Among 10 crystals of three elements, the aim is one with a minimum direct gap of 2.46 eV, give or take 0.10 eV. The minimum direct gap is calculated with PBEsol+U in the unnamed code for one candidate after another. Known values of mean atomic mass for all candidates are collected below.

```
candidate        mean atomic mass (u)
Pb2TeSe (P3m1)                  155.2
MgZnO2 (R-3m)                    30.4
ZnCdSe2 (R3m)                    83.9
ZrSiO4 (F-43m)                   30.6
HfTiO4 (P2_1/c)                  48.4
ZrTi3O8 (C222)                   30.2
SiGeO4 (Cmmm)                    27.5
TiSiO4 (Cmmm)                    23.3
LiScO2 (R-3m)                    21.0
MgZnSe2 (P3m1)                   61.9
```

For crystals of three elements, earlier calculations suggest that the minimum direct gap is mostly smaller when the mean atomic mass is higher. The choice of candidates follows that trend.

The first candidate is SiGeO4, and its minimum direct gap comes out as 3.05 eV. Since the value is above the target, HfTiO4 follows, its mean atomic mass of 48.4 u being higher. It returns 2.47 eV. This crystal fits, and the search ends here.